Which shear strain between [001] and [110] gives MgO (rock salt) a minimum direct gap of 4.53 eV, within 0.01 eV, is the question here, and calculations with LDA in FLEUR MaX-R8.1 settle it. The crystal structures rest on a relaxation with PBEsol, carried out before the present calculations. We restrict the runs to 0, +2.25, +4.5 and +6.75 %, and no intermediate settings are computed.

The search starts at 0 %, where the result is 4.62 eV.

With the first run at the edge of the range and its value too high, every remaining candidate lies on one side. The search turns to +2.25 % and obtains 4.53 eV. The value now falls within the tolerance, which ends the search after two runs.